The question is which of 9 crystals of space group Pm-3n reaches a density of states near the Fermi level of 1.28 states/eV per atom, give or take 0.02 states/eV per atom. Each candidate gets its own LDA calculation in Quantum ESPRESSO 7.5.

Earlier calculations give us the volume per atom for each candidate, listed here:

```
candidate  volume per atom (Å³)
Cr3Ge                      11.3
Cr3Sn                      12.9
Al3Pt                      14.7
Cr3Ga                      11.3
Zr3Au                      19.7
Nb3Ir                      16.4
Nb3Si                      15.9
Cr3Si                      10.9
Ti3Sn                      16.8
```

Looking at earlier results for crystals of space group Pm-3n, we see that a larger volume per atom usually comes with a higher density of states near the Fermi level. That tells us where to look. The first candidate is Cr3Si, which gives 0.66 states/eV per atom. This is too low. A crystal with a larger volume per atom is next. This is Nb3Si, with a volume per atom of 15.9 Å³. It gives 1.28 states/eV per atom. That's within the tolerance of the target, so we have found our crystal.